Question: for which biaxial strain in the (010) plane is the band gap of Ga4As3P (Pc) equal to 2.423 eV, within 0.030 eV? I settle it with calculations at the PBE0 level in VASP 6.6.1. The structures used here had already been relaxed with PBEsol. Only the following settings can be computed: 0, +1, +2 and +3 %.

I start at +3 %, which gives 1.795 eV. Starting from the extreme setting gave a value that is too low, so I move inward to +1 %. The result is 2.234 eV. From the last two points, a straight line gives roughly +0.1 %. The closest setting I can use is 0 %, and it gives 2.429 eV. This satisfies the tolerance, so no further run is needed.

For reference, here are all the runs described above, in the order they were carried out.

| strain (%) | band gap (eV) |
|---|---|
| 3 | 1.795 |
| 1 | 2.234 |
| 0 | 2.429 |